**Finding the share of Mg replaced by Cd that gives MgO (rock salt) a chosen volume per atom**

This section looks for the share of Mg replaced by Cd that gives MgO (rock salt) a volume per atom of 9.8 Å³, allowing a tolerance of 0.3 Å³. The calculations were carried out with PBEsol in VASP. Because the available runs cover just 0, 25, 50, 75 and 100 %, the question can only be answered to the resolution of these settings.

The search began with a run at 100 %, giving 13.0 Å³. The first run used the setting at one end of the available range, and the value it gave was too high. This meant that only the settings on one side of it were left to try, so the next run used 50 %, which gave 11.6 Å³.

Moving in the same direction but further, to 25 %, gives 10.6 Å³. The last two runs, joined by a straight line, point to about 5 %. At 0 %, the closest setting to that, the value is 9.3 Å³. No setting gave a result within the tolerance. The target of 9.8 Å³ lies between the results for 0 % and 25 %, which are neighbouring settings, but neither is close enough. The nearer of the two is 0 %, with 9.3 Å³, and a straight line between the two results reaches the target at about 10 %.